For ZnHgS2 (Cm), we search for the share of Hg replaced by Cd that brings the band gap to 0.923 eV, accepting any result within 0.050 eV. All runs use PBE+D3(BJ) in Quantum ESPRESSO 7.5. All calculations start from structures previously relaxed with r2SCAN. Runs are available at 0, 33.3, 66.7 and 100 % and at no other settings.

A first calculation at 66.7 % returns 1.208 eV.

The result is higher than wanted. Which way to move is not yet known from one run, so the next calculation is at 100 %. It gives 1.549 eV.

From the last two results, a linear estimate places the target at roughly 39 %. The run at 33.3 %, the nearest available setting, yields 0.928 eV.

This is within the tolerance, so the search is complete.

The following table gathers the runs described above, kept in the order in which they were done.

| share replaced (%) | band gap (eV) |
|---|---|
| 66.7 | 1.208 |
| 100 | 1.549 |
| 33.3 | 0.928 |